At what thickness of a film with (001) faces does the surface energy of SrF2 (Pnma) reach 0.516 J/m², within 0.007 J/m²? Calculations with PBEsol in GPAW 26.7.0 answer this question. The available runs are limited to 3.7, 7.4, 11.1 and 14.8 Å.

The search starts at 14.8 Å, where the value is 0.542 J/m².

With the first run at the edge of the range and its value too high, one side of the range is closed. The next run is at 7.4 Å. Its value is 0.516 J/m².

This lies within the tolerance. The search ends here.